This section describes a search: at which biaxial strain in the (001) plane does the minimum direct gap of ScAlIn2N4 (P2/m) come to 1.36 eV, within 0.02 eV? The calculations were done with PBE, using the unnamed plane-wave code. Keep in mind that calculations can be run only at -2, -1, 0, +1 and +2 %, so the answer has to be one of these settings.

We start at -1 % and obtain 1.31 eV.
The value is below the target. With only one point we cannot tell the direction, so we try +1 % next and get 1.03 eV.
The direction was wrong. Going to the other side, to -2 %, gives 1.37 eV.
That is close enough to the target of 1.36 eV, and the search stops after three runs.
Interpolation between the runs puts exactly 1.36 eV at roughly -1.83 %.